Calculations with PBEsol in the unnamed code are used to find a suitable biaxial strain in its plane for Bi2SbAsTe3Se3 (single layer). The target is a film height of 7.23 Å. The tolerance is 0.01 Å. Runs are possible only at the following settings: -2, -1, 0, +1 and +2 %.

A first calculation is made at 0 %. It returns 7.30 Å. The first value exceeds the target. To find the direction, a second run is made at +2 %. Its result is 7.17 Å. A straight line through the last two runs reaches the target at about +1.1 %. The nearest available setting is +1 %. The run at +1 % gives 7.23 Å. This value lies within the tolerance. The search is complete after three runs.

The runs described above are listed below in chronological order.

```
strain (%)  height (Å)
0                 7.30
2                 7.17
1                 7.23
```